**Reaching a set lattice parameter b in HfTaNb2N4 (P2/m) by changing the pressure**

Target: a lattice parameter b of 3.1119 Å for HfTaNb2N4 (P2/m), with a tolerance of 0.0010 Å. We vary the pressure and calculate each case with r2SCAN in VASP. The available runs are at 0, 2.5, 5, 7.5 and 10 GPa only.

Run one, at 0 GPa: 3.1384 Å. The current value is too high, and pressure usually shortens the lattice parameters. So the next run uses 2.5 GPa. The result is 3.1302 Å. From the last two runs, a straight line gives about 8.1 GPa. Closest available is 7.5 GPa, which gives 3.1153 Å. We moved toward the target but not far enough. The next run, at 10 GPa, gives 3.1082 Å. So the search ends without a match. 7.5 GPa and 10 GPa are adjacent settings that bracket 3.1119 Å, but neither is close enough. Of the two, 7.5 GPa is closer, giving 3.1153 Å. A linear estimate puts the crossing at about 8.7 GPa.